The task was to find, among 13 films with (010) faces, one whose electron affinity was 4.5 eV within 0.2 eV. Candidates were calculated one at a time with revPBE in GPAW. Structural relaxation had been done separately, with PBE. Earlier calculations had given the band gap for every candidate, as listed below.

\begin{tabular}{lrrr}
\hline
candidate & crystal structure & film & band gap (eV) \\
\hline
Ta2O5(010) & Pmmn & 13.1 Å & 0.9 \\
Ge2TeS(010) & Cm & 12.1 Å & 1.0 \\
AlGa2N3(010) & Imm2 & 4.8 Å & 1.3 \\
TiSiO4(010) & Cmmm & 12.7 Å & 1.2 \\
AlGaInP3(010) & Cm & 8.0 Å & 1.5 \\
Zr2SnO6(010) & – & 8 Å, Sn at the surface & 1.7 \\
ZrO2(010) & P2\_1/c & 10.5 Å & 2.1 \\
ZrTiO4(010) & P2\_12\_12 & 10.3 Å & 2.8 \\
Zr2HfO6(010) & – & 8 Å, Hf at the surface & 1.9 \\
Zr2TiO6(010) & – & 8 Å, Ti at the surface & 2.3 \\
TiGeO4(010) & Cmmm & 16.3 Å & 1.1 \\
AlIn3P4(010) & Cm & 4.1 Å & 2.1 \\
SnS(010) & Pnma & 4.0 Å & 1.3 \\
\hline
\end{tabular}

We relied on a trend seen earlier for films with (010) faces, where those with a larger band gap mostly had a smaller electron affinity.

First, SnS(010) was calculated and gave 3.7 eV. Too low: the next choice was Ge2TeS(010), whose band gap was smaller at 1.0 eV. The result was 3.8 eV. The result was below the target, so Ta2O5(010) came next, at a smaller band gap of 0.9 eV. It gave 4.6 eV. That matched the target of 4.5 eV, so the search stopped after three runs.